# Selecting among crystals that contain titanium by formation energy

We seek, among 8 crystals that contain titanium, a crystal whose formation energy is -0.558 eV/atom, to within 0.090 eV/atom. Candidates are calculated one after another with PBEsol in GPAW.

The table below lists the mean nearest-neighbour distance of each candidate, as known from earlier calculations.

```json
[
  {"candidate": "HfTiC2", "structure": "P3m1", "mean nearest-neighbour distance (Å)": 2.1476},
  {"candidate": "BaTi2PbO6", "structure": "Imm2", "mean nearest-neighbour distance (Å)": 2.0274},
  {"candidate": "BaSrTi2O6", "structure": "Pmm2", "mean nearest-neighbour distance (Å)": 2.0833},
  {"candidate": "Ti6C5", "structure": "C2/m", "mean nearest-neighbour distance (Å)": 2.0753},
  {"candidate": "Ti3Ni3Si2Ge", "structure": "P-6", "mean nearest-neighbour distance (Å)": 2.4110},
  {"candidate": "Ti3Co3SiGe2", "structure": "P-62m", "mean nearest-neighbour distance (Å)": 2.4236},
  {"candidate": "TiPtN2", "structure": "R-3m", "mean nearest-neighbour distance (Å)": 2.1369},
  {"candidate": "Ti3NbSi4", "structure": "Pmmm", "mean nearest-neighbour distance (Å)": 2.5899}
]
```

Earlier work on crystals that contain titanium shows a common tendency. Those with the larger mean nearest-neighbour distance mostly also have the higher formation energy. The next candidate is chosen with this in mind.

1. A first calculation for Ti3Co3SiGe2 gives a formation energy of -0.744 eV/atom.
2. Too low a result points to a crystal with a larger mean nearest-neighbour distance. The choice is Ti3NbSi4, with 2.5899 Å. It yields -0.564 eV/atom.

The tolerance is satisfied. The search ends with this crystal.